**Searching films with (11-20) faces for a crystal with the electron affinity I need**

Here 12 films with (11-20) faces are screened for an electron affinity of 3.555 eV, with a tolerance of 0.070 eV, by calculating one candidate after the other with LDA in SIESTA. These calculations start from structures that had already been relaxed with PBE. Here are the values of band gap for the candidates, all from earlier calculations:

| candidate | crystal structure | film | band gap (eV) |
|---|---|---|---|
| Al2InN3(11-20) | P3m1 | 6.5 Å | 1.26 |
| Zn2SeS(11-20) | – | 8 Å, S at the surface | 2.28 |
| LiNbO3(11-20) | R3c | 5.2 Å | 3.42 |
| Ga3SbAsP(11-20) | P3m1 | 8.2 Å | 0.94 |
| AuGe2SbTe5(11-20) | P3m1 | 4.2 Å | 0.26 |
| Sr3Hg2PbCl12(11-20) | – | 8 Å, Hg at the surface | 2.42 |
| Ga2AsP(11-20) | R3m | 8.0 Å | 1.14 |
| InAlSb2(11-20) | R3m | 4.5 Å | 1.23 |
| AlGa2In2As5(11-20) | R3m | 6.3 Å | 0.45 |
| Si3Sn(11-20) | R3m | 6.1 Å, H-capped | 1.40 |
| AlInCu2Se4(11-20) | P-3m1 | 9.9 Å | 0.57 |
| ScAlN2(11-20) | P3m1 | 8.3 Å | 2.23 |

Since earlier results for films with (11-20) faces show that a larger band gap mostly comes with a smaller electron affinity, that relation is used to decide which candidate to try.

The search begins with ScAlN2(11-20), for which the electron affinity is 2.183 eV. As the result lies below the target, the search continues with AlGa2In2As5(11-20), where the band gap is smaller at 0.45 eV, and obtains 4.784 eV. Following a linear estimate based on the last two results, a band gap near 1.29 eV should hit the target. Among the candidates left, Al2InN3(11-20) (1.26 eV) is nearest and gives 4.309 eV. As the result lies above the target, the search continues with Si3Sn(11-20), where the band gap is larger at 1.40 eV, and obtains 3.529 eV. Since this meets the target value 3.555 eV, the search is finished.